**Lattice parameter a of AgI (wurtzite) as a function of pressure**

Question: at which pressure does the lattice parameter a of AgI (wurtzite) reach 4.41 Å, within 0.01 Å? Answered by calculations with PBEsol in VASP. Given: calculations can be carried out at 0, 1, 2 and 4 GPa and at no intermediate or further setting.

Run 1 (0 GPa): 4.56 Å. The value is too high. Given that pressure usually shortens the lattice parameters, the appropriate next setting is 2 GPa. The run with 2 GPa gives 4.48 Å. Estimate (straight line, last two runs): 3.8 GPa. Available setting closest to it: 4 GPa, with 4.41 Å. This is close enough to the target, and the search ends here after three runs.

Summary of runs in the sequence carried out:

<table>
<tr><th>pressure (GPa)</th><th>a (Å)</th></tr>
<tr><td>0</td><td>4.56</td></tr>
<tr><td>2</td><td>4.48</td></tr>
<tr><td>4</td><td>4.41</td></tr>
</table>